Finding the biaxial strain in the (001) plane at which ScAl2InN4 (I-4) reaches a target minimum optical phonon frequency

For ScAl2InN4 (I-4), the biaxial strain in the (001) plane is sought at which the minimum optical phonon frequency comes to 184.70 cm⁻¹, with a tolerance of 0.60 cm⁻¹. Each run is a PBEsol calculation in VASP 6.6.1. Calculations are available only at -3, -2, -1 and 0 %.

Beginning at -1 %, the calculation returns 181.67 cm⁻¹. Since the result is too low and its dependence on the setting is not yet known, a second run follows at 0 %. It yields 185.09 cm⁻¹. This satisfies the tolerance around the target 184.70 cm⁻¹, and the search concludes after two runs.